Which of the crystals of space group Pmmn has the wanted formation energy?

The search covers 10 crystals of space group Pmmn, looking for a formation energy of -2.60 eV/atom within 0.07 eV/atom. I calculated the formation energy for one candidate at a time, with r2SCAN in VASP. Earlier calculations give the mean nearest-neighbour distance for every candidate, listed here:

```
candidate,mean nearest-neighbour distance (Å)
ScTaCdAs,2.6183
HfTiN2,2.1619
AlNi,2.4582
NbNi3,2.5054
Ti2NbN3,2.1225
YScN2,2.3051
Cu3Ge,2.5687
SiGe2SnO8,1.8462
AlInSe2,2.6132
LiV2O5,1.7775
```

Earlier results for crystals of space group Pmmn show that those with a larger mean nearest-neighbour distance mostly have a higher formation energy. That gives a sensible way to choose which candidate to try.

The first candidate is YScN2, and its formation energy comes out at -2.07 eV/atom. The result is above the target. I therefore moved to a crystal with a smaller mean nearest-neighbour distance, namely HfTiN2 (2.1619 Å), which gives -1.97 eV/atom. Against expectation, the result for HfTiN2 is further from the target. The mean nearest-neighbour distance is evidently not the whole story, so the search continues. Since the result is above the target, we pick SiGe2SnO8 with its smaller mean nearest-neighbour distance of 1.8462 Å. That gives -2.06 eV/atom. Too high, so the next choice is a crystal whose mean nearest-neighbour distance is smaller. That is LiV2O5, at 1.7775 Å, and it comes out at -2.57 eV/atom. This is close enough to the target of -2.60 eV/atom, so the search ends here, after four runs.